The question is at which pressure the density of HfSi2GeO8 (Pmmm) reaches 6.79 g/cm³, within 0.02 g/cm³. I answered it with r2SCAN calculations in VASP. Runs are limited to 0, 5, 10 and 20 GPa, and no other settings are available.

First run: 0 GPa, giving 6.37 g/cm³.

The current value is too low, and pressure raises the density. That makes 10 GPa the sensible next step. It gave 6.60 g/cm³.

Going by a straight line through the previous two points, the target should be near 18.3 GPa. At 20 GPa, the nearest setting on offer, the result is 6.80 g/cm³.

That's within the tolerance, so the search is done.